## On the choice of biaxial strain in the (001) plane for a given mean nearest-neighbour distance of CoF2 (rutile)

The aim is to find the biaxial strain in the (001) plane at which the mean nearest-neighbour distance of CoF2 (rutile) reaches 1.95 Å, within 0.01 Å. This is determined by a series of PBEsol calculations in GPAW 26.7.0. Within this study, a crystal can be evaluated at -4.5, -3, -1.5 and 0 % only.

At 0 %, the initial calculation yields 1.99 Å.
The result up to this point is too high. Given that stretching a crystal usually moves its atoms apart, the setting −1.5 % is examined next. It gives 1.97 Å.
A straight line through the last two results reaches the target at about −3.0 %. The nearest available setting, −3 %, gives 1.95 Å.
This is within the tolerance around the target, and no further runs are needed. The search required three runs in total.